Which of 11 crystals of three elements has a maximum zone-centre phonon frequency without LO shift of 425.03 cm⁻¹, within 20.00 cm⁻¹? The maximum zone-centre phonon frequency without LO shift is calculated for one candidate at a time with PBE in CP2K.

Earlier calculations give the mean nearest-neighbour distance of each candidate:

```
candidate,structure,mean nearest-neighbour distance (Å)
Al4AsP3,Amm2,2.3971
Tl3I2Br,P-6m2,3.4942
Ba2IN,R-3m,3.0553
Al3AgSn,Cm,2.8382
ScPS4,I-4,2.1378
ZrNiGe,half-Heusler,2.5580
Ta3NbC4,Pm-3m,2.2309
LaLuO3,P3m1,2.2941
TaNbC2,P4/mmm,2.2391
CoMoSi,half-Heusler,2.4018
SnPb6Te7,R-3,3.2560
```

In earlier results for crystals of three elements, the maximum zone-centre phonon frequency without LO shift is mostly lower when the mean nearest-neighbour distance is larger. This is used to choose the next candidate. The first candidate is TaNbC2, with a calculated maximum zone-centre phonon frequency without LO shift of 594.52 cm⁻¹. The result exceeds the target. Next is a crystal with a larger mean nearest-neighbour distance, ZrNiGe (2.5580 Å), which gives 243.22 cm⁻¹. Joining the last two results by a straight line, the target corresponds to a mean nearest-neighbour distance near 2.3930 Å. Next is Al4AsP3, at 2.3971 Å, giving 421.21 cm⁻¹. This is the crystal that was looked for, after three runs.